# Finding a crystal with a set ionisation energy among films with (100) faces

Goal: find among 10 films with (100) faces a crystal whose ionisation energy is 5.4 eV, within 0.1 eV. Each candidate was calculated separately with HSE06 in VASP 6.6.1. The crystal structures had been relaxed with r2SCAN before these calculations.

The table below lists the band gap of each candidate, taken from earlier calculations.

```
candidate        crystal structure    film  band gap (eV)
GaIn2Sb3(100)                 Imm2   9.0 Å            1.3
Al2InSbAs2(100)               Imm2   8.4 Å            1.5
PbSe2(100)                  I4/mcm  12.8 Å            0.5
In3SbAsP(100)                 Imm2   8.7 Å            1.3
InCd2CuS4(100)               I-42m   5.6 Å            2.1
SrCaTi2O6(100)               I-42m   8.1 Å            3.9
WO3(100)                    P4/ncc  10.5 Å            2.8
PbHBrO(100)                   Pnma   3.6 Å            3.6
HfSiO4(100)                P-42_1m   9.0 Å            6.4
Sc2GeTe4(100)                I-4m2   8.7 Å            1.2
```

Among films with (100) faces, a larger band gap had mostly gone with a higher ionisation energy in earlier results, and we chose candidates accordingly.

We started with In3SbAsP(100), which gave 5.1 eV. The value was below the target. We moved to a larger band gap and took Al2InSbAs2(100) (1.5 eV), which gave 5.4 eV. This crystal met 5.4 eV, which ended the search after two runs.